The goal here is to find, among 13 crystals that contain magnesium, one with a minimum direct gap of 1.5 eV, within 0.1 eV. Candidates were calculated one after another with AM05 in SIESTA 5.4.2. The geometries used here come from an earlier relaxation with PBE, not with the method that produced the tabulated values.

For each candidate the mean atomic mass is already known. It is listed here.

| candidate | mean atomic mass (u) |
|---|---|
| Mg4Zn3O7 (Imm2) | 29.0 |
| Mg3ZnO4 (R3m) | 25.3 |
| Mg2ZnGeO4 (P4mm) | 31.3 |
| Mg5ZnO6 (C2/m) | 23.6 |
| MgZn4O5 (Cm) | 36.6 |
| Mg5TeSe3S (Imm2) | 51.8 |
| Mg2ZnCdO4 (P4mm) | 36.3 |
| MgZnO2 (C2/m) | 30.4 |
| MgTiO3 (R-3) | 24.0 |
| MgPbSeS (Pmm2) | 85.6 |
| MgZn3O4 (P3m1) | 35.6 |
| Mg4CdSe5 (R3m) | 60.4 |
| MgCdSn2O6 (R3) | 47.0 |

Earlier results for crystals that contain magnesium show that those with a higher mean atomic mass mostly have a smaller minimum direct gap. This guides the choice of the next candidate. The search begins with Mg3ZnO4, which gives 2.4 eV. Too high, so we looked for a higher mean atomic mass. The choice is MgCdSn2O6, whose mean atomic mass is 47.0 u, and the result is 1.6 eV. So this is the crystal we were after, and no further candidates need checking.